Finding the biaxial strain in the (010) plane for a target band gap in Mg2ZnO3 (Immm)

The task is to find the biaxial strain in the (010) plane that gives Mg2ZnO3 (Immm) a band gap of 4.674 eV. The result may differ from the target by 0.030 eV. Each run uses GLLB-SC in GPAW. All structures had already been relaxed with PBE. This is a different method from the one used for the values. The available settings are limited to -2, -1, 0, +1 and +2 %.

The search starts at 0 %. The result is 4.976 eV. The value so far is too high. The direction of change is not yet known. A run at +1 % is made to find it. It gives 4.827 eV.

A straight line through the last two runs reaches the target at about +2.0 %. The nearest available setting is +2 %. It gives 4.693 eV. The result lies within the tolerance. The search took three runs in total.